Using SCAN in VASP, I searched 10 crystals of space group F-43m for a mean nearest-neighbour distance of 2.93 Å, within 0.05 Å, one calculation at a time. Each candidate's mean atomic mass was available before the search:

\begin{tabular}{lr}
\hline
candidate & mean atomic mass (u) \\
\hline
Mg4SiSnO8 & 26.57 \\
CaSO4 & 22.69 \\
InAu4Sb & 170.74 \\
Li2InAg & 59.14 \\
Sc2AlAg & 56.19 \\
Mg4SiGeO8 & 23.28 \\
ZnFeCoSi & 52.06 \\
CsKB6H6 & 17.35 \\
LaTiAlSnO6 & 42.85 \\
Mg4SiPbO8 & 32.89 \\
\hline
\end{tabular}

Among crystals of space group F-43m, earlier results suggest that a higher mean atomic mass mostly goes with a larger mean nearest-neighbour distance. That gave me a way to choose.

1. First up is Mg4SiSnO8, with a mean nearest-neighbour distance of 1.86 Å.
2. The result is below the target, so I picked Li2InAg, whose mean atomic mass is higher at 59.14 u. It gives 2.81 Å.
3. Falling short of the target, I turned to a crystal with a higher mean atomic mass, InAu4Sb at 170.74 u. It gives 2.93 Å.

With this, the search is over: this crystal is the one I was after.